# Selection by substitution energy among lead-doped crystals

Calculations with PBE+D3(BJ) in Quantum ESPRESSO 7.5 are used to identify, among 8 lead-doped crystals, a crystal with a substitution energy of 4.295 eV, within 0.200 eV. Candidates are taken one at a time. Values of distance to the site's neighbours from earlier calculations are available for all candidates and are given below.

```
candidate,crystal structure,defect,mean distance to neighbours (Å)
Sb4SeS5,Cm,"Pb-doped, cell of 30 atoms",2.93
AuBr,P4_2/ncm,"Pb-doped, −1.6% biaxial strain in the (001) plane, cell of 32 atoms",2.96
Al2GaB3P3N3,P-62m,"Pb-doped, cell of 36 atoms",2.10
SbI4,Imma,"Pb-doped, cell of 30 atoms",3.21
AlBPN,P-6m2,"Pb-doped, cell of 36 atoms",2.07
BiSbTe2Se,R3m,"Pb-doped, cell of 35 atoms",3.10
GaInSe2,P-6m2,"Pb-doped, cell of 32 atoms",2.83
InTe,P6_3/mmc,"Pb-doped, −1.2% biaxial strain in the (0001) plane, cell of 32 atoms",2.99
```

Earlier results for lead-doped crystals show that a larger distance to the site's neighbours mostly goes with a lower substitution energy. This tendency guided the choice of candidates.

1. For the first candidate, Pb-doped SbI4, the substitution energy comes out as -0.459 eV.
2. The result lies below the target, so Pb-doped Al2GaB3P3N3, whose distance to the site's neighbours is smaller at 2.10 Å, is calculated next. It yields 4.169 eV.

As the result lies within the tolerance, the search ended with this crystal.